Which of 11 crystals that contain iron has a density of states near the Fermi level of 0.582 states/eV per atom, within 0.010 states/eV per atom? The density of states near the Fermi level is calculated for one candidate at a time, with rev-vdW-DF2 in VASP 6.6.1. Earlier calculations give the mean nearest-neighbour distance for each candidate, as shown below.

| candidate | structure | mean nearest-neighbour distance (Å) |
|---|---|---|
| InFePI | P4mm | 2.5671 |
| FeCoPCl | Pmm2 | 2.1790 |
| MnFeTeSe | Pmm2 | 2.4347 |
| FeCoPI | Pmm2 | 2.2480 |
| FeCuCl4 | C2/m | 2.3959 |
| FeBPN | P-6m2 | 1.8198 |
| VFe2Se4 | C2/m | 2.4574 |
| FePb2N2 | I4/mmm | 2.0887 |
| NaFeH4 | Cmmm | 1.7007 |
| CaFeCO2 | P4/mmm | 2.0286 |
| FeCoPBr | Pmm2 | 2.2084 |

The choice is guided by earlier results for crystals that contain iron, which show that those with a larger mean nearest-neighbour distance mostly have a higher density of states near the Fermi level. We begin with FeBPN, which gives 0.518 states/eV per atom. The result falls short of the target. The next candidate therefore has a larger mean nearest-neighbour distance: CaFeCO2 (2.0286 Å), which gives 0.394 states/eV per atom. For CaFeCO2, the value moved away from the target, contrary to the rule of thumb. Evidently the mean nearest-neighbour distance does not decide the outcome alone, and the search goes on. Since the value lies below the target, MnFeTeSe follows, with its larger mean nearest-neighbour distance of 2.4347 Å. It yields 0.582 states/eV per atom. With this value the target of 0.582 states/eV per atom is met within the tolerance, and this crystal is taken as the one sought.